Here the task is to pick, out of 13 crystals that contain gallium, one whose formation energy is -0.33 eV/atom, within 0.06 eV/atom. Each candidate is run separately with PBEsol in the unnamed plane-wave code.

Here is the volume per atom for each candidate, taken from earlier calculations:

| candidate | volume per atom (Å³) |
|---|---|
| GaIn3Sb4 (Pm) | 33.021 |
| Al4Ga2Sb3P3 (Pm) | 24.376 |
| AlGaIn2As2N2 (Fmm2) | 18.305 |
| Al2GaInCu4O8 (C2/m) | 11.072 |
| AlGa2InSb3As (Pm) | 28.562 |
| HfTiGa2As2 (C2) | 16.459 |
| NbGaO4 (C2/m) | 12.445 |
| Nb2GaC (P6_3/mmc) | 14.175 |
| GaIn2B3Sb6 (P3m1) | 24.348 |
| Ga4SbAsP2 (I-4) | 22.605 |
| ZnGa2CdCu2S6 (P1) | 19.397 |
| AlGaInP3 (P1) | 21.868 |
| GaGeBiSe4 (I-4m2) | 24.855 |

For crystals that contain gallium, earlier results suggest that a larger volume per atom usually comes with a higher formation energy, so the choice follows that trend.

The first candidate is AlGa2InSb3As, and its formation energy comes out as -0.11 eV/atom. With the last result too high, GaGeBiSe4 follows (volume per atom 24.855 Å³, which is smaller), and it gives -0.21 eV/atom. From a linear estimate, the target should be near a volume per atom of 20.407 Å³. Among the remaining crystals, ZnGa2CdCu2S6 (19.397 Å³) is closest and gives -0.63 eV/atom. The last two results, joined by a straight line, reach the target at a volume per atom of about 23.296 Å³. So next is Ga4SbAsP2, with 22.605 Å³, giving -0.29 eV/atom. With that, the search is over, since this crystal meets the target within tolerance.